### A screen of zinc-doped crystals for a chosen change in volume per atom

Which of 13 zinc-doped crystals has a change in volume per atom of 3.248 %, within 0.050 %? Candidates were calculated one after another with BEEF-vdW in VASP 6.6.1. Below, the candidates are listed together with their distance to the site's neighbours, taken from earlier calculations.

| candidate | crystal structure | defect | mean distance to neighbours (Å) |
|---|---|---|---|
| Al2Pt | antifluorite | Zn-doped, cell of 24 atoms | 2.63 |
| TiAlCu2 | Heusler | Zn-doped, cell of 32 atoms | 2.63 |
| Si3N4 | P6_3/m | Zn-doped, cell of 28 atoms | 1.94 |
| Pd9Sn2Bi | P4/mmm | Zn-doped, cell of 24 atoms | 2.85 |
| Al3Pt2 | P-3m1 | Zn-doped, cell of 45 atoms | 2.84 |
| HfNi2Si2 | I4/mmm | Zn-doped, cell of 25 atoms | 2.36 |
| AlNi7 | Fm-3m | Zn-doped, cell of 32 atoms | 2.53 |
| CdAg2SnSeS3 | Cm | Zn-doped, cell of 32 atoms | 2.44 |
| Rh | fcc | Zn-doped, cell of 27 atoms | 2.72 |
| AlCo | CsCl type | Zn-doped, cell of 32 atoms | 2.49 |
| GaBAsP | R3m | Zn-doped, −1.2% biaxial strain in the (0001) plane, cell of 28 atoms | 2.32 |
| V3Cu2 | I4/mmm | Zn-doped, cell of 25 atoms | 2.76 |
| TiTaAl2 | P4/mmm | Zn-doped, cell of 32 atoms | 2.85 |

Among zinc-doped crystals, a larger distance to the site's neighbours has mostly gone with a smaller change in volume per atom in earlier results. The search was guided by this relation. With Zn-doped Al2Pt as the first candidate, the change in volume per atom is 0.204 %. Being too low, the value calls for a smaller distance to the site's neighbours. For Zn-doped GaBAsP, with 2.32 Å, the result is 0.452 %. Next, Zn-doped Si3N4 was chosen for its smaller distance to the site's neighbours of 1.94 Å, since the previous value was too low. It yields 3.221 %. With this result within the tolerance, the crystal meets the target of 3.248 %, and no further candidates were examined.